Which of 9 crystals of space group R3m has a volume per atom of 28.98 Å³, to within 0.60 Å³, is determined by calculating one candidate after another with LDA in SIESTA.

The candidates are listed below together with their mean atomic masses, which are known in advance.

| candidate | mean atomic mass (u) |
|---|---|
| InBPN | 43 |
| GaS | 51 |
| MgZnO2 | 30 |
| InSnBiTe4 | 136 |
| AlIn4P5 | 64 |
| SrAg3AuSb2 | 122 |
| Sn3C2 | 76 |
| Sc3SbTe6 | 102 |
| Ga2In3AsN4 | 61 |

The choice of the next candidate was guided by earlier results for crystals of space group R3m, according to which the volume per atom mostly rises with the mean atomic mass. The first candidate is GaS, for which a volume per atom of 20.65 Å³ is obtained. As the value falls short of the target, a candidate with a higher mean atomic mass is chosen, namely Sc3SbTe6 (102 u), which yields 28.67 Å³. This crystal is thus the one sought, and no further candidates were calculated. In total, two runs were made.